### Searching crystals of four elements for a chosen minimum direct gap

Using mTASK in VASP, we search 10 crystals of four elements for one with a minimum direct gap of 1.7 eV, allowing a deviation of 0.1 eV. Candidates are calculated one at a time. Note the two steps: the structures were relaxed with PBEsol, and the properties were calculated afterwards with a different method.

Before the search begins, the mean atomic mass is known for every candidate. The table lists these values.

<table>
<tr><th>candidate</th><th>structure</th><th>mean atomic mass (u)</th></tr>
<tr><td>MgCdTeSe</td><td>P3m1</td><td>85.8</td></tr>
<tr><td>ZnAg2SiS4</td><td>I-4</td><td>54.7</td></tr>
<tr><td>TaPb2BiO6</td><td>I4/m</td><td>90.0</td></tr>
<tr><td>Li2ZnSiS4</td><td>I-4</td><td>29.4</td></tr>
<tr><td>ZnCdTeSe</td><td>P3m1</td><td>96.1</td></tr>
<tr><td>ZnCu2SiS4</td><td>I-4</td><td>43.6</td></tr>
<tr><td>ScTaPb2O6</td><td>I4/m</td><td>73.6</td></tr>
<tr><td>ZnAu2SiS4</td><td>I-4</td><td>77.0</td></tr>
<tr><td>MgGaInTe4</td><td>I-4</td><td>102.7</td></tr>
<tr><td>CaGaInTe4</td><td>I-4</td><td>105.0</td></tr>
</table>

The choice of candidate is guided by earlier results for crystals of four elements, in which a higher mean atomic mass mostly came with a smaller minimum direct gap. First, we calculate Li2ZnSiS4. The result is 5.4 eV. The value lies above the target. We therefore choose a crystal with a higher mean atomic mass, namely CaGaInTe4 (105.0 u), which gives 1.7 eV. This result meets the tolerance, so this crystal is the one we wanted.